We used SevenNet with SevenNet-0 to work out which biaxial strain in the (0001) plane gave Hg2SeS (P3m1) a density of 7.511 g/cm³, allowing 0.010 g/cm³ either way. Only the settings -3, -2, -1 and 0 % are admissible for the calculations.

We opened with a run at -3 %. It returned 7.589 g/cm³.
Since stretching a crystal usually lowers its density, and our value was too high, we went to -1 % next. It came out at 7.425 g/cm³.
A straight line through the last two runs reached the target at about -2.0 %. The nearest setting available was -2 %, and it gave 7.505 g/cm³.
That landed within the tolerance, which ended the search.